A computational search of crystals that contain gallium for a specified effective electron mass

The effective electron mass is to be calculated, candidate by candidate, for 14 crystals that contain gallium until one matches 0.67 mₑ within 0.02 mₑ. All runs use mBJ in VASP. The crystal structures were relaxed beforehand with PBEsol.

Earlier calculations give the band gap of each candidate:

| candidate | structure | band gap (eV) |
|---|---|---|
| AlGa2N3 | P6_3mc | 3.6 |
| MgGa2GeN4 | Pmm2 | 2.2 |
| Y2Al3GaN6 | Cm | 3.4 |
| ScGaO3 | R3c | 5.9 |
| GaIn3Sb3As | Cm | 0.4 |
| Ga3In3Sb3As2P | Pm | 0.3 |
| ScGaO3 | R3m | 4.2 |
| AlGaAg2O4 | C2/m | 1.7 |
| ScGa2InO6 | P-3m1 | 4.2 |
| ScAl2GaN4 | P2/m | 2.8 |
| Ga3AlAs4 | R3m | 1.7 |
| YGaCu2O4 | P-3m1 | 1.0 |
| ZnGa6SiN8 | P-42m | 2.7 |
| GaBN2 | R3m | 4.1 |

Among crystals that contain gallium, previous calculations indicate that those with a larger band gap tend to have a larger effective electron mass. The search uses this trend.

1. The search begins with YGaCu2O4. Its calculated effective electron mass is 0.57 mₑ.
2. This is too low, so a crystal with a larger band gap follows: AlGaAg2O4, with 1.7 eV. It gives 0.38 mₑ.
3. Contrary to the expected trend, AlGaAg2O4 moves the result away from the target. The band gap is clearly not the whole story. To raise the result, the search moves to a larger band gap with GaBN2 (4.1 eV), which gives 0.49 mₑ.
4. To raise the result, the search moves to a larger band gap with ScGaO3 (R3c) (5.9 eV), which gives 0.68 mₑ.

This crystal meets the target of 0.67 mₑ within the tolerance, so the search stops here.